Number of layers required for a target minimum direct gap of PbO (P4/nmm)

Calculations with r2SCAN+rVV10 in VASP determine the number of layers at which the minimum direct gap of PbO (P4/nmm) comes to 2.273 eV, within 0.040 eV. Structures had been relaxed with rev-vdW-DF2 before these calculations. The choice of setting is restricted to 1, 2, 3 and 5 layers.

The search begins at 3 layers, giving 2.413 eV.

The value is too high. With only one run, the direction is unknown, so 5 layers is tried next and gives 2.299 eV. This meets the target within the tolerance, and no further runs are needed.